Selecting from crystals that contain oxygen by volume per atom

This search asks which of 11 crystals that contain oxygen has a volume per atom of 12.76 Å³, within 0.30 Å³. We calculate the volume per atom with LDA in the unnamed code, one candidate at a time. The following table gives the known mean atomic mass for all candidates.

| candidate | structure | mean atomic mass (u) |
|---|---|---|
| SnO | P4/nmm | 67 |
| HfO2 | P4_2/nmc | 70 |
| V2IrRuO8 | P2/m | 44 |
| Y2O3 | P-3m1 | 45 |
| CaTiSeO2 | Pmm2 | 40 |
| BaRu2PbO6 | Imm2 | 64 |
| HfTiV2O8 | Imm2 | 38 |
| ZrSiGe2O8 | Cmm2 | 33 |
| Ta2O5 | I4/mmm | 63 |
| WO3 | ReO3 type | 58 |
| ScAlO3 | P6_3/mmc | 24 |

Earlier results for crystals that contain oxygen show that those with a higher mean atomic mass mostly have a larger volume per atom. This guides the choice among the candidates.

The first candidate is V2IrRuO8, with a volume per atom of 9.78 Å³. The result falls short of the target. We pick WO3, with a higher mean atomic mass of 58 u, and obtain 13.46 Å³. To bring the value down, the next candidate is Y2O3, with a lower mean atomic mass of 45 u. It gives 12.88 Å³. This crystal meets the target, and the search ends.